### Searching crystals of three elements for a wanted transverse speed of sound

We look for a transverse speed of sound of 2.79 km/s, within 0.10 km/s, among 11 crystals of three elements. The transverse speed of sound is calculated with MACE-MPA-0 in MACE 0.3.16, one candidate at a time. The table below lists the mean nearest-neighbour distance for every candidate, taken from earlier calculations.

```
candidate	structure	mean nearest-neighbour distance (Å)
Ta2NbN3	R32	2.224
Ti5NbN6	C2/m	2.097
Co2NiCu	Cmmm	2.474
LaZnPt2	P6_3/mmc	2.785
Cs5AuSb2	R-3m	3.438
Mn4C3O	R-3m	2.087
Sc5Al2N7	R-3m	2.185
MgZn5O6	Cm	1.997
Ga3In5Pt4	P-43m	2.720
FeSiPb	Ima2	2.608
AlNiCu	P3m1	2.470
```

Earlier results for crystals of three elements link the two properties the opposite way: a larger mean nearest-neighbour distance mostly comes with a lower transverse speed of sound. This holds for crystals of three elements, and we use it to guide the choice. Our first calculation is for Sc5Al2N7. It gives 5.90 km/s. That is too high. So next we pick a crystal with a larger mean nearest-neighbour distance: LaZnPt2, at 2.785 Å. It gives 1.77 km/s. The linear estimate from the last two results is a mean nearest-neighbour distance of about 2.637 Å. FeSiPb, at 2.608 Å, is the nearest one left. Its result is 1.88 km/s. That is too low. So next we pick a crystal with a smaller mean nearest-neighbour distance: AlNiCu, at 2.470 Å. It gives 2.70 km/s. The search is over after four runs: this crystal is the one we were looking for.